This search looks among 11 crystals of two elements for a mean nearest-neighbour distance of 2.10 Å, within 0.05 Å, calculating one candidate at a time with rev-vdW-DF2 in CP2K. The mean atomic mass of each candidate is already known and is listed below.

| candidate | structure | mean atomic mass (u) |
|---|---|---|
| WO2 | fluorite | 71.95 |
| SiO2 | I4/mcm | 20.03 |
| CaAl2 | cubic Laves | 31.35 |
| SiTe2 | I-42d | 94.43 |
| Pt3Ir | P4/mmm | 194.37 |
| ZnAg3 | Cu3Au type | 97.25 |
| CaTe | rock salt | 83.84 |
| TiB2 | P6/mmm | 23.16 |
| ScBi | rock salt | 126.97 |
| SiC | zinc blende | 20.05 |
| CO2 | I-42d | 14.67 |

Earlier results for crystals of two elements show that those with a higher mean atomic mass mostly have a larger mean nearest-neighbour distance, and this guides the choice.

1. First, SiO2 is calculated, giving 1.67 Å.
2. WO2 follows, as its mean atomic mass of 71.95 u is higher and the last result was too low. The result is 2.12 Å.

With the target of 2.10 Å met within the tolerance, this crystal is the one that was looked for.